On the band gap of crystals that contain phosphorus and the choice of a crystal with a set value

Which of 11 crystals that contain phosphorus comes to a band gap of 2.521 eV, within 0.090 eV, was determined through successive HSE06 calculations in VASP, one candidate per run. The crystal structures used in these calculations had previously been relaxed with r2SCAN. The following table lists the candidates with their previously known mean atomic masses.

| candidate | structure | mean atomic mass (u) |
|---|---|---|
| Mo3AsP2 | R32 | 70.79 |
| TaNb3P4 | C2 | 72.95 |
| Al2In6Sb2As5P | Imm2 | 87.00 |
| Ga5SbAs3P | Cm | 72.61 |
| AlP | P4_2/mnm | 28.98 |
| Ga3BiP2 | P3m1 | 80.02 |
| Nb2AsP | Cc | 72.93 |
| B2SbP | R3m | 43.59 |
| AlIn3AsP3 | P3m1 | 67.41 |
| Al2GaInP4 | P3m1 | 45.30 |
| GaAlP2 | Cm | 39.66 |

Among crystals that contain phosphorus, a higher mean atomic mass has in earlier results mostly gone with a smaller band gap, which served as a guide in choosing the next candidate. For Ga3BiP2, the first crystal calculated, the band gap is 0.000 eV. This is too low, so a crystal with a lower mean atomic mass is taken next: AlP, with a mean atomic mass of 28.98 u. It gives 2.514 eV. This crystal is therefore the one that was sought, and the search ended there.